The question is this. At what biaxial strain in the (001) plane does the density of CaTiO3 (Pnma) reach 4.04 g/cm³, within 0.01 g/cm³? We answer it with PBEsol calculations in Quantum ESPRESSO. Bear in mind that the runs are limited to -1, 0, +1 and +2 %.

Run one, at 0 %, returns 4.09 g/cm³. The current value is too high. It is known that stretching a crystal usually lowers its density. This points towards +1 %, which gives 4.04 g/cm³. The target is met, so the search finishes.